## Dependence of the density of Sr2ZrTiO6 (P4/mmm) on pressure

At what pressure does the density of Sr2ZrTiO6 (P4/mmm) come to 5.14 g/cm³, within 0.01 g/cm³? Calculations with PBE in VASP 6.6.1 answer this. Results are available solely for 0, 1.5, 3 and 6 GPa.

At 0 GPa the result is 5.09 g/cm³.

With the current value too low, the search moves to 1.5 GPa, because pressure raises the density. This setting gives 5.14 g/cm³.

The target of 5.14 g/cm³ is thus met within the tolerance.